Screening of crystals that contain titanium for a given density of states near the Fermi level

We screen 11 crystals that contain titanium for a density of states near the Fermi level of 0.51 states/eV per atom, with a tolerance of 0.03 states/eV per atom. Each calculation uses LDA in SIESTA 5.4.2 and treats a single candidate. The following table lists the mean nearest-neighbour distance of every candidate from earlier calculations.

| candidate | structure | mean nearest-neighbour distance (Å) |
|---|---|---|
| TiNi2Sn | Heusler | 2.5866 |
| TiMoN | P3m1 | 2.0579 |
| TiNb3Ru4 | Cmmm | 2.6378 |
| Ti3Sn | P6_3/mmc | 2.8527 |
| TiS2 | CdI2 type | 2.3905 |
| TiAlRh2 | P4/mmm | 2.6032 |
| TiTa | R-3m | 2.8776 |
| TiSe2 | CdI2 type | 2.5332 |
| TiWSi2Ge2 | P4mm | 2.6452 |
| HfTiB2 | P2_1/m | 2.1138 |
| HfTiSi2 | Cmmm | 2.6106 |

In earlier results for crystals that contain titanium, a larger mean nearest-neighbour distance usually accompanies a higher density of states near the Fermi level. Candidates are chosen with this in mind. TiNb3Ru4 is calculated first. The result is 0.96 states/eV per atom. This exceeds the target. The next candidate has a smaller mean nearest-neighbour distance. We choose TiS2, with 2.3905 Å, which yields 0.22 states/eV per atom. A linear estimate from the last two results suggests a mean nearest-neighbour distance near 2.4874 Å. The closest remaining candidate is TiSe2, with 2.5332 Å. Its result is 0.30 states/eV per atom. This falls short of the target. The next candidate has a larger mean nearest-neighbour distance. We choose HfTiSi2, with 2.6106 Å, which yields 0.48 states/eV per atom. With this result inside the tolerance, the search identifies this crystal and stops.